### Determination of the biaxial strain in the (0001) plane at which SnS2 (CdI2 type) reaches a specified band gap

The following runs, performed with LDA in VASP 6.6.1, seek the biaxial strain in the (0001) plane that brings the band gap of SnS2 (CdI2 type) to 0.97 eV, with a tolerance of 0.01 eV. Calculations are available only at the following settings: -0.75, 0, +0.75 and +1.5 %.

The initial setting is −0.75 %, and the corresponding result is 1.15 eV. At the extreme setting used first, the value was too high. This leaves only the settings on one side to be tried. The run at 0 % gives 1.06 eV. From the last two runs, a linear estimate puts the target at about +0.75 %. Of the settings available, +0.75 % lies closest, and there the result is 0.98 eV. This is close enough to the target of 0.97 eV to satisfy the tolerance. The search therefore ends, having required three runs.